**A target ionisation energy among sheets that contain bromine**

Target: an ionisation energy of 5.749 eV, with a tolerance of 0.090 eV. Candidates: 8 sheets that contain bromine. Each is calculated in turn with HSE06@PBE in GPAW. Before these calculations, the structures were relaxed with PBE+D3(BJ). The table below lists the band gap for each candidate, taken from earlier calculations.

| candidate | form | band gap (eV) |
|---|---|---|
| NbIBrO | 2 layers | 1.605 |
| CaCdBr4 | 2 layers | 4.355 |
| CaHBr | single layer | 5.556 |
| ZrBrN | 2 layers | 3.125 |
| NbAlBr2N2 | single layer | 2.425 |
| InBrO | single layer | 3.457 |
| AuBr | 3 layers | 2.422 |
| MgBr2 | single layer | 6.029 |

The choice is guided by earlier results for sheets that contain bromine, where a larger band gap mostly went along with a higher ionisation energy. For CaCdBr4, the first crystal calculated, the ionisation energy is 8.147 eV. The last value is too high. A smaller band gap points to NbIBrO, at 1.605 eV, which gives 5.802 eV. After two runs, NbIBrO turns out to meet the target, with a value of 5.802 eV.